The target is a mean nearest-neighbour distance of 2.751 Å for SrMg2As2 (P-3m1), within 0.002 Å. The setting to vary is thickness of a film with (10-11) faces. Each run uses BEEF-vdW in VASP. The settings at which a calculation may be performed are restricted to 6.8, 10.1, 13.5 and 16.9 Å.

The first run is at 10.1 Å. It gives 2.767 Å. This is too high. One run does not show which way to go. So the second run is at 6.8 Å. It gives 2.751 Å. The value is close enough to the target. No further runs are needed.